Goal: the biaxial strain in the (010) plane at which Pt2SiGe (Pmn2_1) has a strain normal to the plane of 0.8 %, within 0.2 %. Calculations with PET-MAD-S 1.6 in UPET. Settings other than -1.5, -0.75, +0.75 and +1.5 % cannot be run.

At +0.75 % the result is -0.9 %. A crystal that is stretched in a plane usually gets thinner across it. With the value too low, this points to -0.75 %, which gives 0.9 %. This lies within tolerance. No further runs are needed. For exactly 0.8 %, interpolation between runs gives about -0.667 %.